We want the biaxial strain in the (001) plane that brings the density of LiAl2Rh (Heusler) to 4.93 g/cm³. A deviation of up to 0.01 g/cm³ is accepted. The runs use PET-OMat-S, in UPET 0.3.1. We can only run the calculations at -1, 0, +1 and +2 %.

A first calculation at 0 % gives 4.96 g/cm³. The result so far is too high. Physics gives a guide here: stretching a crystal usually lowers its density. Following it, we choose +2 % and obtain 4.90 g/cm³. A straight line through the last two runs reaches the target at about +1.0 %. The nearest setting available is +1 %. It gives 4.93 g/cm³. The result of 4.93 g/cm³ at +1 % is within tolerance. That took three runs in all.